Target: a mean nearest-neighbour distance of 1.9715 Å for Ta2NbVO8 (Imm2), within 0.0020 Å. The strain along [010] under uniaxial stress is varied, and each run is calculated with PBEsol in the unnamed code. Runs can be made at -3, -1.5, 0, +1.5 and +3 % and at no other settings.

We start at 0 % and obtain 1.9905 Å.

Because stretching a crystal usually moves its atoms apart, a value that is too high points to the next setting, -3 %. It gives 1.9716 Å. The result meets the target of 1.9715 Å within tolerance, so the search stops here, after two runs.